# Finding the pressure that gives Lu3YNi4Sb4 (P-43m) a chosen mean nearest-neighbour distance

This entry seeks the pressure at which Lu3YNi4Sb4 (P-43m) has a mean nearest-neighbour distance of 2.61 Å. A deviation of 0.01 Å is accepted. The runs use r2SCAN+rVV10 in the unnamed plane-wave code. The permitted settings are 0, 3, 6, 9 and 12 GPa. Runs at other settings are not possible.

The search starts at 9 GPa. The value there is 2.63 Å.

It is known that pressure usually brings the atoms closer together. The value reached so far is too high. The next run therefore uses 12 GPa. Its result is 2.61 Å. The result matches the target of 2.61 Å within the tolerance. The search stops after two runs.